Searching crystals of space group Amm2 that contain oxygen for a wanted Debye temperature

We search 11 crystals of space group Amm2 that contain oxygen for a Debye temperature of 395.7 K, within 10.0 K. Each candidate needs its own calculation. These use rigid-ion Morse in LAMMPS.

We start from known values. The table shows the mean nearest-neighbour distance of each candidate, taken from earlier calculations.

```
candidate   mean nearest-neighbour distance (Å)
Ba3SrZr2O8                               2.2486
BaSrZn2O4                                2.1353
Li8SiGeO8                                1.8089
BaSiO3                                   1.8508
BaCaSn2O6                                2.1732
ZnSiO3                                   1.6803
Li8TiGeO8                                1.8598
MgZnSn4O10                               1.9925
Ba3SrSn2O8                               2.2242
Sr2ZrSnO6                                2.2139
ZrTiAl4O10                               1.8348
```

We know something about crystals of space group Amm2 that contain oxygen from earlier results. When their mean nearest-neighbour distance rises, their Debye temperature mostly falls. So a candidate with a larger mean nearest-neighbour distance likely has a lower Debye temperature.

We begin with MgZnSn4O10, which gives 493.7 K.

The result is above the target. The next candidate should have a larger mean nearest-neighbour distance. We take BaCaSn2O6, whose mean nearest-neighbour distance is 2.1732 Å. It gives 514.8 K.

With BaCaSn2O6, the result moved in the wrong direction. The rule of thumb failed here. Other factors besides the mean nearest-neighbour distance must matter. The search goes on. We are above the target. Next is Ba3SrZr2O8, with a larger mean nearest-neighbour distance of 2.2486 Å. Its result is 402.6 K.

The tolerance is met. We have found the crystal we were looking for.